### Search over biaxial strain in the (100) plane for the band gap of SrCaTiSnO6 (I-4)

At which biaxial strain in the (100) plane does SrCaTiSnO6 (I-4) reach a band gap of 2.91 eV, within 0.01 eV? Runs with PBE in VASP 6.6.1 answer this. Only -1.5, -1, -0.5 and 0 % are open for calculation.

Run 1: 0 %, result 2.88 eV. Run one sat at the edge of the available settings and came out too low. With one side left to search, −0.5 % is next. Result: 2.91 eV. 2.91 eV at −0.5 % is within tolerance. Search closed after two runs.